# Crystals that contain indium with a chosen effective electron mass

Which of these 12 crystals that contain indium has an effective electron mass of 0.05 mₑ, within 0.01 mₑ? The effective electron mass is calculated with r2SCAN in the unnamed code, one candidate at a time.

From earlier calculations, the candidates have the following values of minimum direct gap.

| candidate | structure | minimum direct gap (eV) |
|---|---|---|
| ZnIn2SnO6 | R3 | 2.0 |
| Al3In2As2P3 | R3m | 1.5 |
| In3AsP2 | Imm2 | 0.7 |
| ScInN2 | P4/mmm | 1.4 |
| NaLiIn4Ag2S8 | C2 | 1.6 |
| ScInO3 | P6_3/mmc | 3.0 |
| Ga5InN6 | P3m1 | 1.2 |
| AlGa2In2As5 | I-4m2 | 0.8 |
| AlInAs2 | I-42d | 1.3 |
| MgGaInO4 | Imma | 2.9 |
| InAsO4 | Cmmm | 0.8 |
| Al3Ga2InP6 | P3m1 | 1.6 |

The choice here is guided by earlier results for crystals that contain indium, where a larger minimum direct gap has mostly come with a larger effective electron mass.

A first calculation for InAsO4 yields an effective electron mass of 0.20 mₑ.

Too high. Moving to a smaller minimum direct gap, the next choice is In3AsP2 (0.7 eV), which yields 0.05 mₑ.

With 0.05 mₑ, In3AsP2 meets the target of 0.05 mₑ, after two runs.